**The density of states near the Fermi level of W (bcc) as a function of thickness of a film with (001) faces: work so far**

At which thickness of a film with (001) faces does W (bcc) reach a density of states near the Fermi level of 0.83 states/eV per atom, within 0.04 states/eV per atom? We settle this with PBE calculations done in Quantum ESPRESSO. The calculations can be done at 4.8, 9.6, 14.3 and 19.1 Å and at no other settings.

A first run at 19.1 Å yields 0.71 states/eV per atom.

The first run already used the setting at the end of the range, and its value came out too low. Only settings on one side remain, so the next run used 14.3 Å, which gave 0.81 states/eV per atom.

That meets the target of 0.83 states/eV per atom within the tolerance, which ends the search after two runs.